This section describes a search: at which biaxial strain in the (0001) plane does the static permittivity of Al4InN5 (R-3m) come to 21.49, within 0.10? The calculations were done with PBEsol, using VASP 6.6.1. Only the settings -2.25, -1.5, -0.75 and 0 % can be computed, and the search is restricted to these values.

The search begins at -2.25 %, with a result of 19.59. Since the first run, at the very edge of the range, fell short of the target, the search could only move one way. The run at -1.5 % followed and returned 20.45.

Drawing a straight line through the last two results, we expect the target at about -0.59 %. The nearest setting we can use is -0.75 %, and it gives 21.43. Since this is within the tolerance, we stop here.

The table below lists all of the runs described above, in the order in which they were made.

```
strain (%)  static relative permittivity
-2.25                              19.59
-1.5                               20.45
-0.75                              21.43
```